Among 16 films with (110) faces, we search for one whose ionisation energy is 5.94 eV within 0.10 eV. The candidates are calculated one by one with SCAN, using VASP 6.6.1. All structures used here were first relaxed with r2SCAN.

The candidates and their band gap, as known from earlier calculations, are these:

| candidate | crystal structure | film | band gap (eV) |
|---|---|---|---|
| CdS(110) | zinc blende | 12.4 Å | 1.86 |
| ZnSnAs2(110) | I-42d | 10.3 Å | 0.46 |
| SiGeO4(110) | C222_1 | 15.0 Å | 4.95 |
| NaSbO2(110) | C2/c | 9.2 Å | 2.16 |
| TiO2(110) | rutile | 13.0 Å | 2.40 |
| AlP(110) | zinc blende | 17.4 Å | 1.52 |
| SrS(110) | rock salt | 8.5 Å | 2.71 |
| HgSe(110) | zinc blende | 8.7 Å | 0.71 |
| CdSnAs2(110) | I-42d | 8.6 Å | 0.78 |
| Si3Ge(110) | Pmma | 6.9 Å, H-capped | 2.11 |
| SrCl2(110) | fluorite | 17.1 Å | 5.31 |
| Si2N2O(110) | Cmc2_1 | 18.9 Å | 4.27 |
| InAgSe2(110) | I-42d | 6.4 Å | 1.68 |
| CuInS2(110) | I-42d | 7.8 Å | 0.94 |
| AlSb(110) | zinc blende | 13.2 Å | 0.89 |
| MgGeP2(110) | I-42d | 8.2 Å | 1.23 |

To choose among the candidates, we relied on a trend seen in earlier results for films with (110) faces: a larger band gap mostly comes with a higher ionisation energy. First we calculate MgGeP2(110) and obtain 5.60 eV. Too low, so we move to a larger band gap. The candidate InAgSe2(110) has 1.68 eV and gives 5.89 eV. This crystal therefore meets the requirement, which completes the search after two runs.